At what share of Ga replaced by In does GaSb (zinc blende) reach a shear modulus of 21.45 GPa, to within 0.50 GPa? Calculations with PBEsol in Quantum ESPRESSO 7.5 answer this. We can run calculations at 0, 25, 50, 75 and 100 % and at no other settings.

The search begins with a run at 50 %, giving 23.28 GPa.

That is too high, and a single run does not show which way to go, so a second run is made at 75 %. It gives 21.37 GPa. This meets the target of 21.45 GPa within the tolerance, so no further runs are needed.